# Effect of biaxial strain in the (001) plane on the mean nearest-neighbour distance of Cu2AgPd (P4/mmm)

Goal: find the biaxial strain in the (001) plane at which Cu2AgPd (P4/mmm) has a mean nearest-neighbour distance of 2.6245 Å, within 0.0008 Å. We use PBEsol calculations in VASP. Values are available at -1.5, -0.75, 0, +0.75 and +1.5 %. Other settings have no entries.

We start at 0 %. This gives 2.6276 Å.
Too high. A single run gives no direction, so we try +0.75 %. The result is 2.6242 Å.
This is within the tolerance. The search ends here.